Among 13 crystals that contain caesium, we look for one with a longitudinal speed of sound of 2.503 km/s ± 0.050 km/s. Candidates are calculated one by one with PBE in the unnamed plane-wave code. The mean nearest-neighbour distance of every candidate is known from earlier calculations and listed below.

```
candidate,structure,mean nearest-neighbour distance (Å)
Cs2Pb2IBr5,I4/mmm,3.27
Cs4RbCa2As3,I4/mmm,3.49
Cs2TiCl6,Fm-3m,2.68
Cs2NaMoF6,Fm-3m,2.34
CsLiWO4,F-43m,2.06
CsScWMoO8,P3m1,1.94
Cs2Pb2I5Br,I4/mmm,3.39
CsScMo2O8,P-3m1,1.93
CsNiCl3,P6_3/mmc,2.67
CsInWMoO8,P3m1,1.94
CsF,rock salt,3.06
CsRb3K2Br6,Cmmm,3.55
Cs2Rb3KBr6,Cmmm,3.63
```

The choice follows a trend from earlier results for crystals that contain caesium: where the mean nearest-neighbour distance is larger, the longitudinal speed of sound is mostly lower.

The first calculation, for CsScWMoO8, gives a longitudinal speed of sound of 3.342 km/s. The last result is above the target, so CsF follows, whose mean nearest-neighbour distance of 3.06 Å is larger. It yields 2.758 km/s. A linear estimate from the last two results places the target near a mean nearest-neighbour distance of 3.55 Å. The closest candidate left is CsRb3K2Br6, at 3.55 Å, which yields 2.488 km/s. This crystal is the one that was looked for, so the search ends after three runs.